### Search among crystals of three elements for a target band gap

Calculations with PBE0 in VASP 6.6.1 are run on 11 crystals of three elements, one after the other, until one has a band gap of 3.700 eV within 0.200 eV. Structures were taken from an earlier relaxation with PBE. The mean atomic mass of each candidate is already known. It is listed below.

| candidate | mean atomic mass (u) |
|---|---|
| Mg2SeS (P3m1) | 39.9 |
| GeSn2Te3 (P-3m1) | 115.5 |
| Si3SnO8 (P-4) | 27.6 |
| ZrSi3O8 (C2/m) | 25.3 |
| Cu2PbO2 (C2/c) | 73.3 |
| Rb2SnCl6 (P4/mnc) | 55.8 |
| BaZrO3 (cubic perovskite) | 55.3 |
| HgPbSe2 (P-4m2) | 141.4 |
| Na2BrF (Pmmn) | 36.2 |
| Na5AgF6 (P2/m) | 28.1 |
| PbSb2O6 (P-31m) | 60.7 |

The choice is guided by earlier results for crystals of three elements. In these, the band gap is mostly smaller where the mean atomic mass is higher.

The search begins with BaZrO3. The calculated band gap is 5.373 eV.

The result exceeds the target. We move to Cu2PbO2, with a higher mean atomic mass of 73.3 u, and get 2.396 eV.

A linear estimate from the last two results gives a mean atomic mass of about 65.4 u. The closest remaining candidate is PbSb2O6 (60.7 u), which gives 3.807 eV.

This crystal matches the target. No further candidates are needed.